The task is to find the biaxial strain in the (001) plane at which the volume per atom of FeCuTeSe (Pmm2) reaches 21.725 Å³, within 0.040 Å³. rev-vdW-DF2 calculations in VASP 6.6.1 provide the answer. The setup permits calculations at -1.6, -0.8, 0, +0.8 and +1.6 % and at no other settings.

Starting at -1.6 %, the result is 21.148 Å³.

The current result is too low, and stretching a crystal usually gives it more volume. The search therefore tries -0.8 % next and obtains 21.335 Å³.

From the last two runs, a linear estimate gives about +0.87 %. The closest setting is +0.8 %, and it gives 21.715 Å³.

That result meets the tolerance, and the search ends after three runs.